## Lattice parameter a across crystals of space group Fm-3m that contain oxygen: finding a match to the target

The aim is to find, among 9 crystals of space group Fm-3m that contain oxygen, a crystal whose lattice parameter a is 8.51 Å to within 0.02 Å. Each candidate is calculated in turn with PBE using VASP 6.6.1. Below are the candidates together with their mean atomic mass, which is known already.

| candidate | mean atomic mass (u) |
|---|---|
| Ba2TaPO6 | 58.26 |
| Mg2ZrTiO6 | 28.37 |
| SrPb2TeO6 | 72.56 |
| Ca2ZrHfO6 | 44.59 |
| Ba2TaAsO6 | 62.65 |
| Sr2TiNbO6 | 41.20 |
| Ba2TaSbO6 | 67.34 |
| ZrNbPb2O6 | 69.45 |
| NaNdZr2O6 | 44.57 |

The choice of candidates is guided by earlier results for crystals of space group Fm-3m that contain oxygen, in which a higher mean atomic mass has mostly gone together with a larger lattice parameter a.

For the first candidate, Sr2TiNbO6, the calculated lattice parameter a is 8.01 Å. As the result lies below the target, the search continues with SrPb2TeO6, where the mean atomic mass is higher at 72.56 u, and obtains 8.59 Å. From a straight line through the last two points, the target should lie at a mean atomic mass of around 68.23 u. Ba2TaSbO6, at 67.34 u, is the closest of those left and gives 8.58 Å. That is too high, so the next candidate should have a mean atomic mass that is lower: Ba2TaAsO6, with 62.65 u. It gives 8.36 Å. Unfortunately this one ends without a hit. Every result so far, read together with the rule that steered the search, points to a mean atomic mass between 62.65 u and 67.34 u, and none of the candidates we haven't tried yet lies in that range. For the record, Ba2TaSbO6 came closest to 8.51 Å with 8.58 Å.